## Which of the crystals that contain silicon has the wanted volume per atom?

Using PBEsol+D4 in the unnamed code, we search 10 crystals that contain silicon for one with a volume per atom of 14.1 Å³, allowing a deviation of 0.2 Å³. Candidates are calculated one at a time.

The table below lists the mean atomic mass of each candidate, which is already known.

| candidate | structure | mean atomic mass (u) |
|---|---|---|
| Ta2Si | I4/mcm | 130 |
| SiC | wurtzite | 20 |
| MoSi2 | I4/mmm | 51 |
| SiC | P6_3mc | 20 |
| MoSi2 | P6_222 | 51 |
| TaSi2 | P6_222 | 79 |
| Hf2Si | I4/mcm | 128 |
| SiF | CsCl type | 24 |
| Ni2Si | P6_3/mmc | 48 |
| NiSi2 | fluorite | 38 |

Earlier results for crystals that contain silicon show that those with a higher mean atomic mass mostly have a larger volume per atom. We use this to guide the choice of the next candidate.

The first candidate is SiF, with a volume per atom of 13.6 Å³.

That is too low. Moving to a higher mean atomic mass, we take Ni2Si, whose mean atomic mass is 48 u. Its result is 10.4 Å³.

For Ni2Si, the value moved away from the target, contrary to the rule of thumb. This shows that the mean atomic mass does not decide everything, and we continue. Since the result is below the target, we look for a higher mean atomic mass. Hf2Si, at 128 u, gives 18.0 Å³.

The linear estimate from the last two results is a mean atomic mass of about 87 u. The closest remaining candidate is TaSi2, with 79 u, and it yields 14.1 Å³.

That is close enough to 14.1 Å³, and the search among the crystals is complete.